We look for a formation energy of -2.8570 eV/atom, within 0.1000 eV/atom, among 10 crystals that contain sodium. Each candidate gets its own SCAN calculation in VASP. Earlier calculations give the volume per atom for each candidate. The values are listed below.

```
candidate   structure  volume per atom (Å³)
KNaNb2O6         Pmm2                12.951
NaYF4            R-3m                13.505
BaNa2SiSe4      I-42m                27.877
NaTaO3            R3c                11.759
NaAs           P4/mmm                19.567
KNa3Te2         P-4m2                34.994
Na2PbO2          C2/c                18.958
NaLiTaNbO6         R3                11.368
Na6SbAsO8         P23                14.101
NaSb           P4/mmm                25.309
```

The choice is guided by earlier results. For crystals that contain sodium, a larger volume per atom mostly means a higher formation energy.

BaNa2SiSe4 is calculated first and gives -1.3532 eV/atom. Too high. Next comes Na2PbO2, whose volume per atom is smaller at 18.958 Å³. Its result is -1.3526 eV/atom. The result for Na2PbO2 moved away from the target, against the rule of thumb. So the volume per atom is not all that counts. The search continues. Since the result is too high, the next choice is NaTaO3, with a smaller volume per atom of 11.759 Å³. The calculation gives -2.9187 eV/atom. This is within the tolerance. The search is complete.